## Crystals that contain zinc: screening by minimum direct gap

The question here is which of the 9 crystals that contain zinc comes to a minimum direct gap of 0.9 eV, to within 0.1 eV. Calculations are done one candidate at a time, with PBE in FLEUR.

The candidates and their previously known mean atomic mass are listed here.

```json
[
  {"candidate": "Ca2ZnO3", "structure": "Immm", "mean atomic mass (u)": 32.26},
  {"candidate": "MgZnO2", "structure": "Pmn2_1", "mean atomic mass (u)": 30.42},
  {"candidate": "ZnS", "structure": "zinc blende", "mean atomic mass (u)": 48.72},
  {"candidate": "CdZnS2", "structure": "R3m", "mean atomic mass (u)": 60.48},
  {"candidate": "ZnHgSn2O6", "structure": "R3", "mean atomic mass (u)": 59.94},
  {"candidate": "ZnGa2O4", "structure": "spinel", "mean atomic mass (u)": 38.40},
  {"candidate": "MgHfZnSiO6", "structure": "R3", "mean atomic mass (u)": 39.23},
  {"candidate": "ZnPdPb2O6", "structure": "R3", "mean atomic mass (u)": 68.22},
  {"candidate": "ZnSnO3", "structure": "R32", "mean atomic mass (u)": 46.42}
]
```

The choice was guided by earlier results for crystals that contain zinc: where the mean atomic mass is higher, the minimum direct gap is mostly smaller. The search begins with Ca2ZnO3, whose minimum direct gap comes out at 2.9 eV. The value is above the target, so ZnPdPb2O6 is chosen for its higher mean atomic mass of 68.22 u. Its result is 0.4 eV. Draw a straight line through the last two results. It reaches the target near a mean atomic mass of 61.03 u. The closest remaining candidate is CdZnS2 (60.48 u), and it gives 1.3 eV. The search ended without a match. On the results gathered and the rule that guided the search, the wanted crystal should have a mean atomic mass between 60.48 u and 68.22 u, but none of the untried candidates falls in that range. The closest result was that of CdZnS2, at 1.3 eV.